The aim is to determine the biaxial strain in the (0001) plane at which the density of AlBN2 (P3m1) reaches 3.46 g/cm³ to within 0.01 g/cm³. The question is addressed through calculations with PBE in VASP. Runs were possible at -4.5, -3, -1.5 and 0 % only, and the discussion below is confined to these settings.

A first run is made at 0 %, yielding 3.29 g/cm³. At −3 %, the calculation gives 3.46 g/cm³. This setting was selected because the preceding value was too low and because stretching a crystal usually lowers its density. The result agrees with the target of 3.46 g/cm³ to within the tolerance, so no further runs are required.